## Tuning the volume per atom of ScAl2GaN4 (Cm) by means of the biaxial strain in the (010) plane

For ScAl2GaN4 (Cm), we look for the biaxial strain in the (010) plane giving a volume per atom of 11.98 Å³, accepting results within 0.03 Å³. The calculations use PBE in VASP. The permitted settings are fixed at 0, +0.8, +1.6 and +2.4 %, and no other values can be requested.

The search begins with a run at 0 %. The result is 11.90 Å³. At this point the result is too low. It is known that stretching a crystal usually gives it more volume, so the search moves to +0.8 %, obtaining 12.03 Å³. Neither 0 % nor +0.8 % gives a result within the tolerance, although the target of 11.98 Å³ lies between their values and no setting exists between them. The best available is +0.8 % with 12.03 Å³. By straight-line interpolation, the target would be reached at about +0.49 %.